# Minimum direct gap of GeSn2N4 (Pm) as a function of pressure

For GeSn2N4 (Pm), the pressure is sought at which the minimum direct gap equals 0.764 eV, within 0.008 eV. Calculations with PBE, carried out in CP2K, provide the answer. These calculations start from structures that had been relaxed with PBEsol. Only the settings 0, 2, 4 and 6 GPa are accessible to calculation.

The search begins at 0 GPa, where the value obtained is 0.650 eV.
The next run uses 2 GPa and gives 0.717 eV. It was chosen because the first run, at a setting at one end of the range, had given a value that was too low, which left only settings on one side.
Drawing a straight line through the two most recent results, one expects the target at roughly 3.4 GPa. At 4 GPa, the nearest setting to this, the value is 0.766 eV.
It agrees with the target of 0.764 eV within the tolerance, which concludes the search.